## The biaxial strain in its plane required for a chosen ionisation energy in GeSe (single layer)

The task is to find the biaxial strain in its plane that puts the ionisation energy of GeSe (single layer) at 4.334 eV, with a tolerance of 0.020 eV. We calculate with r2SCAN, using VASP 6.6.1. Before these calculations, the structures had been relaxed with LDA. The available settings are 0, +0.5, +1 and +1.5 %. There are no runs at any other setting.

First run, at 0 %: 4.190 eV. Too low at an extreme setting means the search can only move one way. The next run uses +0.5 % and returns 4.284 eV. Draw a straight line through the last two points: it hits the target near +0.77 %. We take +1 %, the closest setting, and get 4.376 eV. The search ends without a match. The target of 4.334 eV falls between the results for +0.5 % and +1 %, which are neighbours, but both miss the tolerance. +1 % comes closest with 4.376 eV. Interpolating linearly gives about +0.77 % for the target.